Candidates: 15 crystals that contain zirconium. Wanted: a bulk modulus of 192 GPa, allowing 8 GPa. Each is calculated in turn with PET-OMat-S in UPET 0.3.1. Earlier calculations already give the mean nearest-neighbour distance of every candidate. Listed below.

| candidate | mean nearest-neighbour distance (Å) |
|---|---|
| ZrHf3Ti2N6 (Pm) | 2.199 |
| ScZrPt4 (F-43m) | 2.806 |
| ZrHf3N2 (Amm2) | 2.242 |
| Zr2AsN (P4/mmm) | 2.545 |
| Zr2HfWSi4 (Pm) | 2.569 |
| Zr2PtSnS8 (C2/c) | 2.483 |
| Zr4AsP7 (Pm) | 2.617 |
| ZrN (rock salt) | 2.298 |
| Zr3N4 (Fd-3m) | 2.140 |
| BaZrPI (R3m) | 2.875 |
| ZrHf2CN2 (Imm2) | 2.274 |
| ZrHfN2 (P2/m) | 2.262 |
| Zr2PN (R-3m) | 2.411 |
| Zr3NbC4 (Pm-3m) | 2.326 |
| ZrHf3N4 (Imm2) | 2.269 |

In earlier results for crystals that contain zirconium, a lower bulk modulus was mostly found together with a larger mean nearest-neighbour distance. This steers the choice. First candidate: Zr2HfWSi4, bulk modulus 158 GPa. Too low, so next a crystal with a smaller mean nearest-neighbour distance: Zr2PtSnS8 (mean nearest-neighbour distance 2.483 Å), which gives 35 GPa. The result for Zr2PtSnS8 runs counter to the rule and away from the target, which shows the mean nearest-neighbour distance is not all that matters. The search goes on. Since the last result is too low, tried Zr3N4 (a smaller mean nearest-neighbour distance, 2.140 Å) and got 194 GPa. This crystal meets the target of 192 GPa. Search ended after three runs.